**Screening crystals of space group P-3m1 for a target formation energy**

One candidate at a time, the formation energy is calculated with SevenNet-l3i5 in SevenNet 0.13.0 until one of 11 crystals of space group P-3m1 gives -1.01 eV/atom within 0.06 eV/atom. Candidates and their mean nearest-neighbour distance from prior calculations:

| candidate | mean nearest-neighbour distance (Å) |
|---|---|
| GaIn2Sb3 | 2.9518 |
| CuAu2Sn3 | 2.7537 |
| Hf8Al4CN3 | 2.4242 |
| ScGaCu2O4 | 1.9056 |
| YAl2N3 | 2.1488 |
| HgSnPb4Te6 | 3.2007 |
| AuPdSn2 | 2.7999 |
| MgMn2Te3 | 2.9148 |
| HfTi2CN2 | 2.1781 |
| SiSn | 2.5687 |
| ScGa3Cu4O8 | 1.9045 |

For crystals of space group P-3m1, mean nearest-neighbour distance and formation energy have mostly risen together in earlier results: a larger mean nearest-neighbour distance, a higher formation energy. Candidates are picked accordingly.

Starting with CuAu2Sn3, the formation energy comes out as -0.14 eV/atom. Since the value is above the target, HfTi2CN2 follows, with its smaller mean nearest-neighbour distance of 2.1781 Å. It gives -1.50 eV/atom. Straight-line estimate: mean nearest-neighbour distance 2.3855 Å. Next: Hf8Al4CN3, at 2.4242 Å. Result -1.02 eV/atom. That matches the target within tolerance. The search ends with this crystal.